# Search over the biaxial strain in the (001) plane for a target minimum direct gap of SnO2 (P4_2/mnm)

Calculations with mBJ in VASP are used to find the biaxial strain in the (001) plane at which SnO2 (P4_2/mnm) has a minimum direct gap of 2.94 eV, to within 0.01 eV. The crystal structures had been relaxed beforehand with PBEsol. No settings other than -1, 0, +1 and +2 % were considered in the runs.

A first run at +2 % gives 2.66 eV. Since the value at the extreme setting was already too low, the search is limited to the settings on one side. +1 % is tried next and gives 2.75 eV. The target is estimated at about −1.1 % by a straight line through the last two points. A run at −1 %, the nearest available setting, gives 2.95 eV. This is within the tolerance, and the search is ended.